**Data on Ba3PbO (Pm-3m): volume per atom versus share of Ba replaced by Sr**

The search described below seeks the share of Ba replaced by Sr at which Ba3PbO (Pm-3m) has a volume per atom of 30.2 Å³, within 0.3 Å³, with every run done with MACE-MPA-0 in MACE 0.3.16. Runs are available at 0, 33.3, 66.7 and 100 % and at no other settings, which means the setting in question can only be one of these.

The search begins at 33.3 %, where the result is 32.1 Å³. Since the value is too high and one run cannot indicate the direction, a second calculation is carried out at 100 %, with a result of 28.0 Å³. From a straight line through the last two runs, the target should be reached at about 64 %. The next run is therefore made at 66.7 %, the nearest setting available, and gives 30.1 Å³. Since the value is within the tolerance, the search ends at this run, having used three runs in total.